We wanted to find the share of Te replaced by Se at which GeTe (single layer) had a lattice parameter b of 4.0841 Å, give or take 0.0100 Å. For that we ran LDA in CP2K 2026.2. Only the settings 0, 37.5, 50, 75 and 100 % are admissible for the calculations.

We started at 100 % and got 4.0554 Å. That first run, at the outermost setting, gave a value that was too low. Nothing lay past it, so we went the other way to 75 %, and the result was 4.1035 Å. We ran out of settings without a match. The neighbouring settings 75 % and 100 % bracketed 4.0841 Å, yet both results missed the tolerance. Of the two, 75 % came closest, at 4.1035 Å. Drawing a straight line between them put the target at roughly 85 %.